Which of 10 crystals of space group R-3m has a minimum direct gap of 1.32 eV, within 0.10 eV? The minimum direct gap is calculated for one candidate at a time, with revPBE+D3(BJ) in CP2K.

The table lists the volume per atom of each candidate, taken from earlier calculations.

| candidate | volume per atom (Å³) |
|---|---|
| CsNaI2O8 | 19.4 |
| MgS2 | 20.0 |
| Ag2BrCl | 22.2 |
| RbNaI2O8 | 18.1 |
| LiHF2 | 8.8 |
| MgO2 | 10.3 |
| Mg3ZnO4 | 9.6 |
| NaBiSe2 | 25.7 |
| CdCl2 | 24.6 |
| Ba2PCl | 34.9 |

Within crystals of space group R-3m, those with a larger volume per atom have mostly shown a smaller minimum direct gap in earlier results, and this guides the search. For MgO2, the first candidate, the calculated minimum direct gap is 2.45 eV. To bring the value down, the search moves to a larger volume per atom. With 18.1 Å³, RbNaI2O8 is chosen, and it gives 1.80 eV. A linear estimate from the last two results places the target near a volume per atom of 23.9 Å³. The closest remaining candidate is CdCl2 (24.6 Å³), which yields 3.68 eV. Contrary to the rule of thumb, CdCl2 took the value further from the target. The volume per atom is clearly not all that counts, and the search continues. Since the value is too high, we turn to Ba2PCl, with a larger volume per atom of 34.9 Å³. The result is 1.26 eV. The search is complete. The 1.26 eV found for Ba2PCl lies within the tolerance.